Which value of the pressure brings AlInO3 (C2/m) to the wanted minimum direct gap

To see where the minimum direct gap of AlInO3 (C2/m) comes to 2.61 eV within 0.01 eV, I varied the pressure and calculated each case with PBE in VASP 6.6.1. I can't choose the setting freely. The runs can be done at 0, 2, 4 and 6 GPa and at no other values.

I started at 0 GPa and got 2.42 eV. The value from my first run was too low, and that run had used the last setting available in that direction. That left one side only, so I tried 2 GPa and got 2.52 eV. A straight line through the last two runs reaches the target at about 3.8 GPa. The nearest setting I could use was 4 GPa, and it gave 2.61 eV. This meets the target of 2.61 eV within the tolerance, and I ended the search after three runs.

For reference, this table lists every run from above in the order it was made.

```
pressure (GPa)  minimum direct gap (eV)
0                                  2.42
2                                  2.52
4                                  2.61
```